Here the goal is a shear modulus of 25.43 GPa, to within 3.00 GPa, and the candidates are 11 crystals that contain lead. Using PBEsol in GPAW 26.7.0, we calculate them one at a time.

The volume per atom of every candidate is known from previous calculations. Here they are:

| candidate | volume per atom (Å³) |
|---|---|
| SnPbO3 (cubic perovskite) | 13.46 |
| SnPb2SeS2 (I4/mmm) | 25.76 |
| CdPbSe2 (R-3m) | 25.10 |
| HfNiPb (half-Heusler) | 19.13 |
| Sc3PbC (Pm-3m) | 18.27 |
| Y3PbC (Pm-3m) | 22.86 |
| Zn3PbTe4 (Pm-3m) | 25.46 |
| SnPbSeS (R3m) | 25.85 |
| PbTiO3 (cubic perovskite) | 12.09 |
| SnPbTeS (R3m) | 28.00 |
| Pb2SbF (P4/mmm) | 26.81 |

Previous results give us a rule of thumb for crystals that contain lead. When their volume per atom is larger, their shear modulus is mostly lower, and this guides the choice. The first candidate is SnPbO3, with a shear modulus of 87.47 GPa. That is too high, so the next pick has a larger volume per atom: CdPbSe2, at 25.10 Å³. It gives 24.87 GPa. That matches the target of 25.43 GPa, so this crystal is the one the search was after.